## Looking for the biaxial strain in the (100) plane that gives Sc3AlGa2N6 (Cm) the wanted minimum direct gap

We want the minimum direct gap of Sc3AlGa2N6 (Cm) at 4.04 eV, within 0.02 eV, and need the biaxial strain in the (100) plane that gets us there. Method: PBEsol0, program: the unnamed code. Before these calculations, all structures had been relaxed with PBE. The available settings are limited to -0.8, 0, +0.8 and +1.6 %, and the answer must be sought among these.

We started at 0 % and got 4.23 eV. Too high so far. To see which direction helps, a second run at +1.6 %: 4.04 eV. Close enough to 4.04 eV, so we're done.